### Effective electron mass across crystals of space group P3m1: a targeted search

With PBE in FLEUR, 15 crystals of space group P3m1 are calculated one at a time until an effective electron mass within 0.04 mₑ of 0.25 mₑ is found. The structures used here come from an earlier relaxation carried out with PBEsol. The band gap of each candidate is known from earlier calculations and is listed below.

| candidate | band gap (eV) |
|---|---|
| MgZnGeO3 | 0.828 |
| ZnHgS2 | 0.494 |
| Si3Ge | 0.391 |
| Ga2InN3 | 0.507 |
| MgZn2CdS4 | 1.778 |
| HfSiC2 | 1.233 |
| CdSiCS | 0.681 |
| BaSrPbF6 | 4.877 |
| ScAlB2N4 | 1.971 |
| LaScO3 | 3.579 |
| Pb2SeS | 1.143 |
| BaInAs | 0.547 |
| SiC5 | 1.149 |
| ZnBeTeSe | 1.427 |
| NaBiTeSe | 0.846 |

For crystals of space group P3m1, previous results show that the effective electron mass is mostly larger where the band gap is larger. The next candidate is chosen with this in mind.

First to be calculated is LaScO3, with 1.05 mₑ.

The result exceeds the target. The next candidate therefore has a smaller band gap: BaInAs (0.547 eV), which gives 0.46 mₑ.

Too high. Moving to a smaller band gap, the search takes Si3Ge, whose band gap is 0.391 eV, and obtains 0.28 mₑ.

The crystal sought has thus been found, and the search is complete.